A band gap of 2.259 eV, within 0.010 eV, was sought for AlGa5N6 (Cm) by varying the pressure. All runs were performed with PBE in Quantum ESPRESSO 7.5. The settings available for the runs are limited to 0, 2.5, 5 and 7.5 GPa.

Initially, a value of 2.069 eV was obtained at 0 GPa. With the first run placed at the end of the range and its value found to be too low, the settings on one side were excluded. The calculation at 2.5 GPa followed and gave 2.164 eV. A linear estimate from the last two runs places the target near 5.0 GPa. The run was made at 5 GPa, the closest setting available, and gave 2.253 eV. The target of 2.259 eV was thus met within the tolerance, and no further runs were made.